This section determines the biaxial strain in the (001) plane at which the minimum direct gap of ZnGeN2 (Pna2_1) reaches 2.828 eV, within 0.020 eV, using HSE06@PBE calculations in GPAW. The calculations start from structures that had already been relaxed with PBEsol. Calculations are available only at the settings -3, -1.5, 0, +1.5 and +3 %.

A first calculation at 0 % yields 3.169 eV. To learn which way to move from a value above the target, a second calculation is carried out at +3 %. It gives 2.819 eV. With the result inside the tolerance, the search is complete after two runs. The runs, interpolated, indicate that 2.828 eV is met exactly at about +2.92 %.